Finding the biaxial strain in the (0001) plane at which CaMg2As2 (P-3m1) has a given density

The task is to find the biaxial strain in the (0001) plane at which CaMg2As2 (P-3m1) has a density of 3.44 g/cm³. A deviation of 0.01 g/cm³ is allowed. Each run is a calculation with PET-MAD-S 1.6, done in UPET. The allowed settings are -0.75, 0, +0.75 and +1.5 %. We cannot run a calculation at any other setting.

The first run is at 0 %. It gives 3.40 g/cm³. The value so far is too low. We know that stretching a crystal usually lowers its density. So the next setting is -0.75 %, on the side this points to. It gives 3.43 g/cm³. This meets the target of 3.44 g/cm³ within the tolerance. The search took two runs.